## Search among films that contain bromine for a given ionisation energy

Using PBE in CP2K, candidates from 15 films that contain bromine are calculated one after another until one has an ionisation energy of 5.482 eV, within 0.100 eV. Structural relaxation used a different method, PBEsol.

The table lists the band gap of every candidate, taken from earlier calculations.

| candidate | crystal structure | film | band gap (eV) |
|---|---|---|---|
| Li4BrCl3(010) | C2/m | 9.1 Å | 4.742 |
| Si3GeBr(010) | – | 13 Å, H-capped, Br at the surface | 0.621 |
| Cd2AsBr(11-20) | P3m1 | 4.2 Å | 1.169 |
| Cs3RbI2Br2(10-10) | R-3m | 6.0 Å | 2.938 |
| NbSeBr(001) | F-43m | 10.3 Å | 0.220 |
| CsK3Tl2Br6(11-20) | – | 7 Å, Tl at the surface | 3.356 |
| CsKBr2(11-20) | – | 7 Å, Cs at the surface | 3.792 |
| LiBr(10-10) | wurtzite | 10.7 Å | 4.928 |
| SrCaPBr(110) | – | 9 Å, Ca at the surface | 0.868 |
| Cs2TiBr2Cl4(110) | Imm2 | 18.0 Å | 1.719 |
| Li2BrCl(11-20) | P3m1 | 12.0 Å | 5.253 |
| GaAgBrN(11-20) | R3m | 10.0 Å | 0.727 |
| AlAuAsBr(010) | Cc | 22.8 Å | 1.663 |
| Si2Ge2Br(010) | – | 13 Å, H-capped, Br at the surface | 0.334 |
| CsK3Na2Br6(11-20) | – | 7 Å, Na at the surface | 3.747 |

Among films that contain bromine, a larger band gap has mostly gone with a higher ionisation energy in earlier results, and the choice follows this.

1. The search starts with Cs3RbI2Br2(10-10), which gives 4.704 eV.
2. The result falls short, so the search moves to a larger band gap: Li4BrCl3(010) (4.742 eV) yields 6.522 eV.
3. On a straight line through the last two points, the target lies near a band gap of 3.710 eV. CsK3Na2Br6(11-20) (3.747 eV) is nearest and yields 5.986 eV.
4. A straight line through the last two results puts the target at a band gap of about 2.811 eV. Of those left, CsK3Tl2Br6(11-20) comes nearest (3.356 eV) and gives 5.681 eV.

After four runs, the search stops without a result. The results so far and the rule behind the search put the band gap of the wanted crystal between 2.938 eV and 3.356 eV. No untried candidate lies in that range. The closest result was CsK3Tl2Br6(11-20), with 5.681 eV.